### Share of Se replaced by Sb as a control on the distance to the site's neighbours of AgBiSe2 (R-3m)

We ask at which share of Se replaced by Sb the distance to the site's neighbours of AgBiSe2 (R-3m) reaches 2.97 Å, within 0.01 Å, and answer this with PBEsol calculations in VASP. It should be kept in mind that the calculations were restricted to 0, 7.14, 12.5 and 25 %.

Starting at 12.5 %, the result is 2.94 Å. The value is too low, but with only one point the direction is unclear. A run at 25 % gives 2.97 Å. This meets the target of 2.97 Å within the tolerance, which concludes the search after two runs.